The question here is which of the 10 crystals of the CsCl type comes to a maximum zone-centre phonon frequency without LO shift of 135 cm⁻¹, to within 3 cm⁻¹. Calculations are done one candidate at a time, with PET-MAD-S 1.6 in UPET. For each candidate, the bulk modulus is already known from earlier calculations and is given here.

\begin{tabular}{lr}
\hline
candidate & bulk modulus (GPa) \\
\hline
ZrRu & 140.6 \\
MgAu & 76.1 \\
GaRu & 186.9 \\
CuHg & 101.1 \\
CsBr & 13.6 \\
TiRu & 167.2 \\
GaNi & 145.0 \\
HfRu & 152.1 \\
ZnPd & 132.6 \\
AlIr & 201.9 \\
\hline
\end{tabular}

Earlier work on crystals of the CsCl type suggests that their bulk moduli and maximum zone-centre phonon frequencies without LO shift mostly rise together, a higher bulk modulus going with a higher maximum zone-centre phonon frequency without LO shift. That guided the selection here.

Starting with ZrRu, the calculated maximum zone-centre phonon frequency without LO shift is 168 cm⁻¹. As the result exceeds the target, the next candidate has a lower bulk modulus. CuHg (101.1 GPa) yields 136 cm⁻¹. As this is close enough to the target of 135 cm⁻¹, no further crystals were examined.